A strain normal to the plane of 0.56 %, within 0.10 %, is targeted for InAlSb2 (R3m) by varying the biaxial strain in the (0001) plane. All runs were made in CP2K 2026.2 with rev-vdW-DF2. Only a fixed set of settings can be used for the runs, namely -2, -1, +1 and +2 %.

The first run, at +2 %, gives -1.08 %. The value so far is too low. Since a crystal that is stretched in a plane usually gets thinner across it, the next run uses -1 %, which gives 0.56 %. With this, the tolerance is satisfied and the search was stopped.